# Searching crystals that contain lanthanum for a given elastic constant C11

The runs below search 9 crystals that contain lanthanum for one whose elastic constant C11 is 290 GPa, allowing 10 GPa either way. Each run covers one candidate and uses PBE in the unnamed code. Previous calculations provide the mean nearest-neighbour distance of each candidate. They are summarised in the table below.

| candidate | structure | mean nearest-neighbour distance (Å) |
|---|---|---|
| LaHf2CuO6 | P4/mmm | 2.210 |
| LiLaTi2O6 | P4/mmm | 2.090 |
| La4BiSb | I4mm | 3.348 |
| LaMgGa | P-62m | 3.032 |
| LaB5C | P4mm | 1.808 |
| LaYAl2O6 | P-3m1 | 1.959 |
| LaTi2CuO6 | P4/mmm | 2.090 |
| CaLaBi2O6 | Fm-3m | 2.384 |
| La2Al3BiO9 | P-3m1 | 2.057 |

Within crystals that contain lanthanum, previous results show an opposite trend between the two properties: as the mean nearest-neighbour distance increases, the elastic constant C11 mostly decreases. The next candidate is chosen with this in mind.

The first candidate is La4BiSb, and its elastic constant C11 comes out as 76 GPa. Too low, so the next choice is LaHf2CuO6, whose mean nearest-neighbour distance is smaller (2.210 Å). The result is 308 GPa. By a linear estimate from the last two results, the target corresponds to a mean nearest-neighbour distance near 2.298 Å. The closest remaining candidate is CaLaBi2O6 (2.384 Å), which yields 230 GPa. This search did not find a matching crystal in three runs. Its results, read together with the search rule, place the wanted mean nearest-neighbour distance between 2.210 Å and 2.384 Å. No untried candidate has a mean nearest-neighbour distance within those bounds. The closest value obtained was 308 GPa, for LaHf2CuO6.